The aim is to find which of 9 crystals of space group Cmmm has an effective electron mass of 0.555 mₑ, within 0.020 mₑ. The effective electron mass is calculated with PBEsol in Quantum ESPRESSO, one candidate at a time.

Earlier calculations provide the band gap for every candidate. These values are collected in the following table.

| candidate | band gap (eV) |
|---|---|
| ScNbO4 | 2.1 |
| Ba2Cl2O | 3.0 |
| Pb2OF2 | 1.3 |
| La2YAl3O9 | 3.2 |
| YScGaN3 | 0.4 |
| Sr2Cl2O | 3.4 |
| KLiTa2O6 | 2.2 |
| BaSr2Ti3O9 | 1.8 |
| Ca2Cl2O | 3.5 |

In earlier results for crystals of space group Cmmm, candidates with a larger band gap have mostly had a larger effective electron mass. This is used here to narrow the choice.

1. The first calculation, for Ca2Cl2O, yields an effective electron mass of 0.866 mₑ.
2. As the result exceeds the target, we turn to a crystal with a smaller band gap, namely ScNbO4 (2.1 eV), which yields 0.830 mₑ.
3. The value is above the target. The next candidate therefore has a smaller band gap: Pb2OF2, at 1.3 eV, gives 0.199 mₑ.
4. A straight line through the last two results puts the target at a band gap of about 1.8 eV. Of the candidates left, BaSr2Ti3O9 (1.8 eV) comes nearest, and it gave 0.556 mₑ.

This crystal meets the requirement, and the search is complete after four runs.